One at a time, 12 crystals of three elements are calculated with PBEsol in the unnamed plane-wave code until one shows a transverse speed of sound of 2.756 km/s, within 0.070 km/s. The table below lists the mean atomic mass, already known, for each candidate.

| candidate | structure | mean atomic mass (u) |
|---|---|---|
| Al2SiO5 | Cmcm | 20.3 |
| Y3Sb2S | P-3m1 | 90.4 |
| LiGaO2 | P4_12_12 | 27.2 |
| CoAuSn2 | P-3m1 | 123.3 |
| AgIr2W | P4/mmm | 169.0 |
| GaIn3Sb4 | Pmm2 | 112.7 |
| Ta2Nb4C3 | P-3m1 | 85.5 |
| Cs4Br3Cl | Im-3m | 100.9 |
| NaInS2 | I-42d | 50.5 |
| TaSbO5 | Cmmm | 54.7 |
| La3ScN | Pm-3m | 95.1 |
| AgRhIr2 | P3m1 | 148.8 |

For crystals of three elements, earlier results indicate that the transverse speed of sound is mostly lower where the mean atomic mass is higher. The search uses this as a guide.

Calculated first, Ta2Nb4C3 gives 3.133 km/s. That is too high, so a crystal with a higher mean atomic mass comes next: Cs4Br3Cl, whose mean atomic mass is 100.9 u. It gives 1.470 km/s. By a linear estimate from the last two results, the target corresponds to a mean atomic mass of about 89.0 u. The closest remaining candidate, Y3Sb2S at 90.4 u, gives 2.742 km/s. Since this is within the tolerance of the target value, this crystal is the one that was looked for, found after three runs.